Target: a volume per atom of 13.37 Å³, within 0.02 Å³, for Y2O3 (P-3m1). Setting varied: biaxial strain in the (10-10) plane. Method: PBEsol in VASP. Calculations are available only at -2, -1, 0, +1 and +2 %.

The search starts at 0 %, which gives 13.25 Å³. The value so far is too low. Since stretching a crystal usually gives it more volume, the next run uses +2 %, which gives 13.48 Å³. A straight line through the two latest results meets the target near +1.0 %, so the next run uses +1 % and gives 13.36 Å³. That result meets the target of 13.37 Å³ within the tolerance. The search stops after three runs.